# Which of the crystals with the fcc structure has the wanted Young's modulus

Which of 9 crystals with the fcc structure has a Young's modulus of 280 GPa, within 20 GPa? We calculate the Young's modulus for one candidate at a time with AM05 in VASP.

The following table gives the mean nearest-neighbour distance of the candidates, taken from earlier calculations.

```
candidate  mean nearest-neighbour distance (Å)
Ni                                        2.45
Au                                        2.88
Al                                        2.83
Ir                                        2.70
Ru                                        2.66
Ti                                        2.87
Cu                                        2.52
Ca                                        3.88
Fe                                        2.40
```

Earlier results for crystals with the fcc structure show that those with a larger mean nearest-neighbour distance mostly have a lower Young's modulus. This guides the choice of the next candidate.

The first candidate is Cu. Its Young's modulus comes out as 160 GPa. We need a higher value and therefore a smaller mean nearest-neighbour distance. The next candidate, Fe (2.40 Å), yields 477 GPa. The last two results, joined by a straight line, point to a mean nearest-neighbour distance near 2.47 Å. Running Ni, whose mean nearest-neighbour distance of 2.45 Å is the nearest among those left, gives 282 GPa. This is the crystal the search was looking for.